# Biaxial strain in the (0001) plane as a means of setting the strain normal to the plane of Al4In3As4P3 (R3m)

At what biaxial strain in the (0001) plane does the strain normal to the plane of Al4In3As4P3 (R3m) reach 0.517 %, within 0.090 %? We answer this with PBEsol calculations in VASP 6.6.1. Runs are limited to -1.6, -0.8, +0.8 and +1.6 %, and no intermediate settings are available.

Starting at +0.8 %, we obtain -0.452 %. So far the value is too low. It is known that a crystal that is stretched in a plane usually gets thinner across it. The search therefore moves to -1.6 %, which gives 0.937 %.

Drawing a straight line through the two most recent points gives about -0.87 % for the target. The closest setting we can use is -0.8 %, and it yields 0.460 %. The result is within the tolerance of the target value, so no further runs are needed.